Which share of As replaced by Sb gives InAs (zinc blende) the wanted mean nearest-neighbour distance

At what share of As replaced by Sb does the mean nearest-neighbour distance of InAs (zinc blende) come to 2.675 Å within 0.010 Å? I determined this with PET-OMat-S calculations in UPET. The available runs cover 0, 25, 50, 75 and 100 % and nothing in between.

At 50 % the result is 2.749 Å. Since the result is too high and one point gives no direction, I add a run at 25 %. It gives 2.717 Å. Right direction, but not far enough. At 0 % the result is 2.681 Å. This lies close enough to the target of 2.675 Å, and I stopped after three runs.